# Screening crystals of space group P3m1 for a target maximum zone-centre phonon frequency without LO shift

Which of 12 crystals of space group P3m1 has a maximum zone-centre phonon frequency without LO shift of 549.33 cm⁻¹, within 20.00 cm⁻¹? Runs with CHGNet 0.3.0 in the chgnet package test one candidate at a time. Table: volume per atom for each candidate, from earlier calculations.

\begin{tabular}{lr}
\hline
candidate & volume per atom (Å³) \\
\hline
MgCdCo4O6 & 13.0 \\
Mg2Co3GeO6 & 10.3 \\
MgCuO2 & 11.9 \\
ZrHfGeO6 & 10.6 \\
ZnCdTe2 & 32.7 \\
ZrHfTiO6 & 10.6 \\
Mg5CoO6 & 12.3 \\
GaInSb2 & 33.2 \\
Zn4SeS3 & 21.0 \\
Mg2Co3HgO6 & 10.9 \\
AlIn3As3P & 27.0 \\
Si3Sn & 23.8 \\
\hline
\end{tabular}

Guide for the search: in earlier results for crystals of space group P3m1, the maximum zone-centre phonon frequency without LO shift is mostly lower where the volume per atom is larger. MgCuO2 is calculated first. The maximum zone-centre phonon frequency without LO shift is 479.55 cm⁻¹. Below the target. Next candidate: Mg2Co3GeO6, with a smaller volume per atom of 10.3 Å³. Result: 551.02 cm⁻¹. This crystal meets the target. The search is complete.